The question is which share of I replaced by Te brings the maximum gap near the Fermi level of ZrPI (sheet) to 0.982 eV, with a tolerance of 0.030 eV. It is answered with PBEsol calculations in the unnamed code. Results can be obtained for 0, 6.25, 11.11 and 25 %, and for no setting in between or beyond.

The first run, at 11.11 %, gives 1.306 eV.

Since the result is too high and the direction of change is unknown from one point, a run at 6.25 % is added. It yields 1.412 eV.

Fitting a straight line to the last two results puts the target near 26.0 %. The run is made at 25 %, the nearest available setting, giving 0.996 eV.

The result lies close enough to the target of 0.982 eV, so no further run is needed.